## Searching crystals of space group C2/m for a given formation energy

Here we have 15 crystals of space group C2/m, and we want the one whose formation energy is −0.44 eV/atom, within 0.08 eV/atom. We'll compute formation energy candidate by candidate with MACE-MPA-0 in MACE 0.3.16. Here is the mean nearest-neighbour distance of each candidate, from earlier calculations:

```
candidate   mean nearest-neighbour distance (Å)
CoRuSi4                                  2.3278
Hf4SnO10                                 2.1946
Li2GaInO4                                2.0671
YScN2                                    2.3080
BaHfAg2O4                                2.1463
ScZnAu6                                  2.8807
TlAg3Se2                                 2.7681
Co2NiPt                                  2.5250
Al3Cu2AgO6                               1.9123
Sc3Al2BN6                                1.8381
FePd3                                    2.6874
Co3Ni2Si10                               2.3182
Ta4Nb2N3                                 2.1624
YSc3In2N6                                2.2891
NaAuO2                                   2.1504
```

In crystals of space group C2/m, the trend from earlier results is that the formation energy is mostly higher where the mean nearest-neighbour distance is larger. We'll let that guide the choice. Our first calculation is for YSc3In2N6, and it gives −1.13 eV/atom. Since the result is below the target, we pick Co2NiPt with its larger mean nearest-neighbour distance of 2.5250 Å. That gives −0.03 eV/atom. From a straight line through the last two results, the target sits at about 2.4371 Å in mean nearest-neighbour distance. Nearest of the remaining candidates is CoRuSi4 (2.3278 Å), which gives −0.42 eV/atom. That's within the tolerance of the target, so we have found our crystal.